## A target effective hole mass among crystals of three elements

Which of 12 crystals of three elements has an effective hole mass of 2.517 mₑ, within 0.090 mₑ? We calculate the effective hole mass for one candidate at a time with LDA in GPAW 26.7.0. All structures had been relaxed beforehand with r2SCAN.

Earlier calculations give the band gap for every candidate. These values are collected in the following table.

| candidate | structure | band gap (eV) |
|---|---|---|
| GeSnN2 | Ima2 | 0.756 |
| Zn2CdSe3 | Cmc2_1 | 0.805 |
| HfSi3O8 | P3m1 | 4.433 |
| BaGe2O5 | P-1 | 2.108 |
| Tl3BiSe3 | R3m | 0.881 |
| MgZn3O4 | Cm | 1.282 |
| CdZnS2 | P-4m2 | 1.163 |
| AlGa4As5 | Cm | 0.577 |
| RbKTe3 | Cmc2_1 | 0.553 |
| Be4Se3O | P-43m | 1.742 |
| CaCO3 | R-3c | 4.909 |
| CsGeF3 | R3c | 4.092 |

Earlier results for crystals of three elements show that those with a larger band gap mostly have a larger effective hole mass. This guides the choice of the next candidate.

1. We start with AlGa4As5 and obtain an effective hole mass of 0.088 mₑ.
2. The value is too low. CaCO3, with a larger band gap of 4.909 eV, comes next and gives 2.492 mₑ.

The result matches the target of 2.517 mₑ, so this is the crystal sought. The search ends after two runs.